## A target Debye temperature among crystals that contain zinc

The goal is to find, among 13 crystals that contain zinc, one with a Debye temperature of 178.09 K to within 10.00 K. We compute the Debye temperature candidate by candidate, using PBEsol in the unnamed plane-wave code.

What we have to start with is the mean atomic mass of each one:

```
candidate,mean atomic mass (u)
Mg3ZnSi2 (Pn-3m),32.4
ZnGeSbP (I2_12_12_1),72.7
Li2ZnGeTe2Se2 (P1),70.6
Zn2AlAgSe3S (Cm),66.8
Mg2Zn2CdS5 (Imm2),45.2
MgZn4S4O (Imm2),43.0
Zn3TeSeS (P3m1),72.5
ZnFe2Co4Si (P4/nmm),55.1
Sr2ZnAsP (Cmc2_1),69.3
ZrZnCu2Se4 (I-4),74.9
ScZnInO4 (R3m),41.3
Mg3ZnSe4 (P-43m),56.8
Zn2SeS (P-4m2),60.4
```

Earlier results for crystals that contain zinc show that those with a higher mean atomic mass mostly have a lower Debye temperature, so we use that to choose.

The first candidate is ZnFe2Co4Si, and it gives 521.99 K. The result exceeds the target, and the search turns to a higher mean atomic mass. The choice is ZrZnCu2Se4, at 74.9 u, which yields 184.46 K. So this is the crystal we were looking for.